Target: net spin moment per atom = 1.8 μB ± 0.1 μB. Candidates: 14 films that contain platinum. Method: PBEsol in GPAW, one candidate per run. The geometries were taken from a prior relaxation with PBE.

The density of states near the Fermi level of each candidate is known from earlier calculations and is listed below.

```
candidate,crystal structure,film,DOS within 0.2 eV of the Fermi level (states/eV per atom)
Pd2Pt2Ru(100),–,"8 Å, Ru at the surface",1.61
Ni3Pt(111),–,"8 Å, Pt at the surface",1.72
Fe3Pt2Os3(111),–,"9 Å, Os at the surface",1.08
Fe3Pt(111),–,"9 Å, Fe at the surface",1.22
PdPtRh(0001),–,"14 Å, Pt at the surface",2.06
Ni3CuPt2(110),–,"12 Å, Cu at the surface",1.52
Ti4PtSi3(001),–,"10 Å, Pt at the surface",0.99
NiPt(110),–,"12 Å, Pt at the surface",1.56
Fe3CoPt(0001),–,"8 Å, Pt at the surface",0.90
Fe3Co2Pt(100),P2/m,6.3 Å,0.71
CoPt(11-20),R-3m,5.4 Å,1.31
FePt(10-10),R-3m,3.9 Å,0.97
AlCo2Pt(110),–,"8 Å, Pt at the surface",1.30
FeNi6Pt(111),–,"8 Å, Fe at the surface",1.41
```

The choice is guided by earlier results for films that contain platinum, in which a higher density of states near the Fermi level was mostly accompanied by a smaller net spin moment per atom. The first run, on Ti4PtSi3(001), yields 0.0 μB. The result falls short of the target. The next candidate has a lower density of states near the Fermi level: Fe3Co2Pt(100) (0.71 states/eV per atom), giving 2.1 μB. A linear estimate gives about 0.75 states/eV per atom for the density of states near the Fermi level required. Among the candidates not yet calculated, Fe3CoPt(0001) is closest at 0.90 states/eV per atom. Its result is 2.1 μB. Too high. Next: FePt(10-10), with a higher density of states near the Fermi level (0.97 states/eV per atom). Result: 1.8 μB. This is the crystal sought. The search is complete after four runs.